A search of crystals with the zinc-blende structure for a given width of the top valence band

The question to be answered is which of 10 crystals with the zinc-blende structure has a width of the top valence band of 2.68 eV, within 0.10 eV. The width of the top valence band is calculated for one candidate at a time with PBEsol in the unnamed plane-wave code. The shortest interatomic distance of each candidate is known from earlier calculations and is listed in the table below.

```
candidate	shortest distance (Å)
ScAs	2.615
BaO	2.538
CdS	2.522
TlBr	3.166
InP	2.545
GaAs	2.450
CsBr	3.472
AgI	2.793
BiB	2.363
AlN	1.895
```

Earlier results for crystals with the zinc-blende structure show that those with a larger shortest interatomic distance mostly have a smaller width of the top valence band. This is used to guide the choice of the next candidate.

1. For BaO, taken first, the width of the top valence band comes out as 1.30 eV.
2. This is too low, so a crystal with a smaller shortest interatomic distance is taken next: AlN, whose shortest interatomic distance is 1.895 Å. It gives 2.72 eV.

Since the target of 2.68 eV is met within the tolerance, this crystal is taken as the answer.